Which of 8 crystals that contain lithium has a formation energy of −0.71 eV/atom, within 0.05 eV/atom? To answer this, SevenNet-l3i5 calculations are run in SevenNet on one candidate after another.

Earlier calculations give the mean nearest-neighbour distance for each candidate, as shown in the following table.

| candidate | mean nearest-neighbour distance (Å) |
|---|---|
| Li5Bi (R32) | 3.0404 |
| Li12Ag3Hg (Pm-3m) | 2.7943 |
| Li6SeC (R-3m) | 2.2650 |
| LiRuSn4 (I4/mcm) | 2.8287 |
| LiHg3O2 (R-3m) | 2.0412 |
| Li4NbCu3O8 (C2/m) | 2.0085 |
| LiMnAs (P4/nmm) | 2.5013 |
| Na3LiB4O8 (P1) | 1.5691 |

Earlier results for crystals that contain lithium indicate that a larger mean nearest-neighbour distance mostly goes together with a higher formation energy. The choice of candidates was based on this. For Li6SeC, the first candidate, the formation energy is −0.27 eV/atom. Since the result lies above the target, the next candidate should have a smaller mean nearest-neighbour distance. This is LiHg3O2, with 2.0412 Å, and its calculation gives −0.34 eV/atom. With the result too high, Li4NbCu3O8 is chosen next for its smaller mean nearest-neighbour distance of 2.0085 Å. It gives −1.51 eV/atom. Within the three runs that were made, no crystal reached the target. The remaining window for the mean nearest-neighbour distance, bounded by 2.0085 Å below and 2.0412 Å above, follows from the results and from the rule that directed the search, and none of the untried candidates lies inside it. The nearest value obtained was that of LiHg3O2, −0.34 eV/atom.